Here's the question: at which share of C replaced by Si does the lattice parameter c of CN (Pnnm) reach 2.6280 Å, to within 0.0300 Å? We answer it with PBEsol calculations in the unnamed code. Here the choice is fixed in advance: a run is possible at 0, 25, 50, 75 and 100 % and at no other setting.

Our first run is at 75 %, and it returns 2.7698 Å. The result is too high. To find out which way to go, we need a second point, taken at 100 %, and it comes out at 2.8868 Å.

From a linear estimate based on the last two runs, the target should be near 45 %, so the next run is at 50 %, the nearest available, giving 2.6182 Å. Here the result is inside the tolerance, and the search is done after three runs.